Effective electron mass across a set of crystals of space group R3m

Among 14 crystals of space group R3m, a crystal with an effective electron mass within 0.020 mₑ of 0.389 mₑ is sought. Each candidate is calculated in turn with PBE+D3(BJ), using VASP 6.6.1. The band gap of each candidate, known from earlier calculations, is listed below.

\begin{tabular}{lr}
\hline
candidate & band gap (eV) \\
\hline
GaInSe2 & 0.3 \\
LuAgNF & 0.6 \\
Y3InSe3S3 & 1.4 \\
AuSbAsBr & 0.4 \\
Bi2Sb2Te2Se3S & 0.5 \\
ZnIn2S4 & 0.3 \\
YVBr2N2 & 0.9 \\
Zn2PbI6 & 1.4 \\
WS2 & 0.9 \\
Cd2PbI6 & 1.9 \\
Zn2AsI & 0.4 \\
ZnPbTeSe & 0.6 \\
Hg2PbI6 & 1.1 \\
BiSbTeSeS & 0.7 \\
\hline
\end{tabular}

Earlier results for crystals of space group R3m show that those with a larger band gap mostly have a larger effective electron mass. This trend guides the choice of candidates.

A first calculation for GaInSe2 gives 0.072 mₑ. The value is too low, so we turn to AuSbAsBr, whose band gap is larger at 0.4 eV. Its result is 0.393 mₑ. The crystal matches the target value 0.389 mₑ within the tolerance, which ends the search.